### A crystal with the wanted shear modulus among crystals that contain lanthanum

The task here is to pick out, from 10 crystals that contain lanthanum, one with a shear modulus of 45 GPa to within 3 GPa. The shear modulus is calculated one crystal after another, using r2SCAN in the unnamed code. We already have the volume per atom for all candidates from earlier calculations:

| candidate | structure | volume per atom (Å³) |
|---|---|---|
| LaGaRu | P4/nmm | 22.96 |
| La2YH6F3 | R-3m | 16.31 |
| KLaZr2O6 | Fm-3m | 14.17 |
| LaYGa2O6 | P4/mmm | 11.29 |
| Ca3La3Pb2 | R-3m | 32.56 |
| La3AlN | Pm-3m | 26.51 |
| LaH2 | fluorite | 15.16 |
| LaMg | CsCl type | 31.42 |
| KLaHfO4 | P4/nmm | 15.73 |
| La4Y2O9 | R3 | 15.49 |

Among crystals that contain lanthanum, a larger volume per atom has mostly gone with a lower shear modulus in earlier results, so the search uses that as a guide. First candidate: KLaZr2O6. Its shear modulus comes out at 93 GPa. That's too high, so next is a crystal with a larger volume per atom: LaGaRu, at 22.96 Å³. It gives 27 GPa. That's too low, so next is a crystal with a smaller volume per atom: KLaHfO4, at 15.73 Å³. It gives 45 GPa. That matches the target of 45 GPa, and the search is done after three runs.